The target is a volume per atom of 26.638 Å³ for InP (zinc blende), with a tolerance of 0.020 Å³. The setting varied is the biaxial strain in the (001) plane. Each run uses CHGNet 0.3.0 in the chgnet package. Calculations could be carried out at -3, -1.5, 0, +1.5 and +3 % and at no other settings.

We begin at 0 %. The result is 26.431 Å³.

The result so far is too low. It is known that stretching a crystal usually gives it more volume. The next run therefore uses +3 %. It gives 26.634 Å³.

The tolerance is met, and the search stops after two runs.